I looked for the biaxial strain in the (100) plane that brings the strain normal to the plane of Te4Se5 (P1) to 0.89 %, within 0.20 %, using PBEsol in GPAW 26.7.0. We can only run at -1.5, -0.75, +0.75 and +1.5 %, which means the closest match among those is the best we can report.

The first setting tried is +0.75 %, which gives -0.73 %. The value so far is too low. Since a crystal that is stretched in a plane usually gets thinner across it, the next setting to try is -0.75 %, which gave 0.81 %. That sits within the tolerance of the target, so no further runs are needed. Total: two runs.